# Which of the crystals that contain arsenic meets a target Debye temperature?

Among 10 crystals that contain arsenic, we seek one with a Debye temperature of 311.8 K to within 10.0 K, calculating the Debye temperature with PBE+D3 in CP2K 2026.2 for one candidate at a time.

Previously computed values of the mean nearest-neighbour distance are collected for all candidates in the following table.

| candidate | mean nearest-neighbour distance (Å) |
|---|---|
| AlBSbAs (R3m) | 2.2461 |
| B4SbAs3 (P-43m) | 2.1172 |
| Al3Sb2As (I-4m2) | 2.5943 |
| InAs (zinc blende) | 2.6645 |
| GaAs (zinc blende) | 2.4807 |
| Al5GaAsPN4 (P3) | 1.9852 |
| Ca4SbAs (I4mm) | 3.0672 |
| Ca4BiAs (I4mm) | 3.0904 |
| Lu2BiAs (R-3m) | 2.9160 |
| AlInBiAs (Pmm2) | 2.6354 |

Previous results for crystals that contain arsenic reveal an inverse correlation: those with a larger mean nearest-neighbour distance mostly exhibit a lower Debye temperature. This informs the order of evaluation.

The search starts with AlBSbAs, yielding 411.4 K. With the value too high, a larger mean nearest-neighbour distance is sought, and GaAs (2.4807 Å) is selected. It returns 324.9 K. Joining the two most recent results with a straight line indicates a mean nearest-neighbour distance of roughly 2.5162 Å. Al3Sb2As, at 2.5943 Å, is the closest remaining choice and returns 315.1 K. This crystal therefore meets the criterion of 311.8 K, and the search concludes after three runs.